# Finding the biaxial strain in its plane that gives C (single layer) a set mean nearest-neighbour distance

At which biaxial strain in its plane does the mean nearest-neighbour distance of C (single layer) come to 1.464 Å? We accept results within 0.002 Å. The calculations use GFN1-xTB in tblite 0.8.0. The runs are limited to 0, +0.8, +1.6 and +3.2 %.

The first run is at +0.8 %. It gives 1.430 Å.

It is known that stretching a crystal usually moves its atoms apart. The current value is too low, so the next setting was +3.2 %. This run gave 1.464 Å.

So the target of 1.464 Å is met within the tolerance. It took two runs.